Calculations with PET-OMAD-S, run in UPET 0.3.1, are used to find the pressure that brings the lattice parameter a of LiGa2Ir (Heusler) to 5.9861 Å, allowing 0.0090 Å either way. Any answer has to come from a short list, since runs are available at 0, 3, 6, 9 and 12 GPa and nowhere in between.

At 6 GPa, the starting point, the result is 5.9277 Å. So far the value is too low. Since pressure usually shortens the lattice parameters, the next setting to try is 0 GPa, which gives 6.0124 Å. If the last two results are joined by a straight line, the target lies at about 1.9 GPa. The nearest setting available, 3 GPa, gives 5.9677 Å. The target of 5.9861 Å falls in the gap between two neighbouring settings, 0 GPa and 3 GPa, and neither result is within the tolerance. The search therefore stops with 3 GPa as the closest, at 5.9677 Å. Drawing a straight line between the two results suggests the target would be met at about 1.8 GPa.